Which share of Cu replaced by Au brings the lattice parameter a of YCu (CsCl type) to a set value?

The task is to find the share of Cu replaced by Au at which YCu (CsCl type) has a lattice parameter a of 4.8413 Å, within 0.0090 Å. Calculations with PET-OMAD-S in UPET provide the answer. You can run the calculation only at 0, 33.3, 66.7 and 100 %.

You start at 66.7 % and obtain 4.9588 Å. The value is above the target. A single run gives no direction, so you try 0 % next and get 4.8417 Å. That meets the target within the tolerance. The search ends here, after two runs.